**Control of mean nearest-neighbour distance in Al2InCuO4 (P-6m2) by strain along [11-20] under uniaxial stress**

This study identifies, by calculation, the strain along [11-20] under uniaxial stress required for the mean nearest-neighbour distance of Al2InCuO4 (P-6m2) to equal 1.938 Å within 0.001 Å. All runs use r2SCAN as implemented in VASP 6.6.1. No settings other than -2.25, -1.5, -0.75 and 0 % were included in the calculations.

Starting at 0 %, we obtain 1.941 Å. The present value is too high. Because stretching a crystal usually moves its atoms apart, the appropriate next setting is −1.5 %, and this yields 1.935 Å. The last two runs, joined by a straight line, indicate a setting of about −0.75 %. The nearest available choice is −0.75 %, returning 1.938 Å. The target is reproduced within the tolerance, and the search terminates at this point.

The runs described above are listed below in the order in which they were carried out.

```
strain (%),mean nearest-neighbour distance (Å)
0,1.941
-1.5,1.935
-0.75,1.938
```